Target: a band gap of 3.3 eV, within 0.1 eV. Candidates: 11 crystals that contain zinc. Method: PBEsol+D3 in GPAW, one candidate per run. The calculations were performed on structures previously relaxed with PBE. Candidates and their known mean atomic masses:

```
candidate	structure	mean atomic mass (u)
BaZnNF	P4/nmm	59
Zn2As3I	C2/c	80
Mg3ZnSi2Ge2N8	P1	28
ZnSeO4	Cmcm	35
ZnS	P6_3mc	49
Zn3CdHg2Se6	Cm	99
ZnSe	zinc blende	72
CaZn3O4	Amm2	38
Zn2SiGeN4	Pc	36
ZnO	P4_2/mnm	41
MgZnSi2N4	Pc	25
```

Earlier results for crystals that contain zinc show that those with a higher mean atomic mass mostly have a smaller band gap. This guides the choice of candidates. Starting with Zn2As3I, the result is 0.9 eV. Below target. Next is Mg3ZnSi2Ge2N8, with a lower mean atomic mass (28 u). Result: 2.9 eV. Since the value is below the target, MgZnSi2N4 is chosen next for its lower mean atomic mass of 25 u. It yields 3.3 eV. This crystal is the one sought, and the search ends.